Which of 10 crystals that contain molybdenum reaches a minimum direct gap of 1.526 eV, within 0.030 eV? To answer this, I computed the minimum direct gap of one candidate at a time with LDA in GPAW 26.7.0. I took the crystal structures from earlier relaxations performed with r2SCAN+D3(BJ). The mean atomic mass of each candidate is already known and is listed in the table below.

```
candidate	mean atomic mass (u)
W2Mo2TeSe7 (Pm)	103.3
MoS2 (R3m)	53.4
WMoS4 (Pmmn)	68.0
WMoTe4 (Cm)	131.7
MoSeS (R3m)	69.0
WMoSe2S2 (P-3m1)	83.6
WMoSe4 (Pmma)	99.3
Mo4Se7S (P3m1)	80.7
Mo4Se5S3 (Cm)	72.9
Mo4TeSe4S3 (P3m1)	77.0
```

Earlier results for crystals that contain molybdenum show that those with a higher mean atomic mass mostly have a smaller minimum direct gap. I used this trend to guide the choice of candidates. The first candidate was WMoSe4, for which I obtained a minimum direct gap of 1.157 eV. This is too low, so I turned to a crystal with a lower mean atomic mass: Mo4Se5S3, whose mean atomic mass is 72.9 u. It gave 1.391 eV. A linear estimate from the last two results places the target near a mean atomic mass of 57.7 u. The nearest remaining candidate is MoS2, with 53.4 u, which gave 1.682 eV. Drawing a straight line through the two most recent points, I expect the target at a mean atomic mass of roughly 63.9 u. I therefore calculated WMoS4, whose mean atomic mass of 68.0 u is the closest left, and obtained 1.526 eV. The crystal thus meets the criterion, and the search was complete after four runs.